# Determination of the biaxial strain in the (010) plane that yields a prescribed strain normal to the plane in Al3B5As8 (Cm)

Calculations with LDA in VASP are used to find the biaxial strain in the (010) plane for which Al3B5As8 (Cm) attains a strain normal to the plane of −1.56 %, to within 0.20 %. The settings considered here are restricted to -2, -1, +1 and +2 %.

At −2 %, a value of 1.47 % is obtained. It is known that a crystal that is stretched in a plane usually gets thinner across it. With the current value too high, the calculation was therefore repeated at −1 %, which yielded 0.74 %.

From a straight line through the two most recent results, the target is expected at about +2.2 %. The run is made at +2 %, the nearest available setting, and gives −1.56 %. This lies within the tolerance, and the search was concluded after three runs.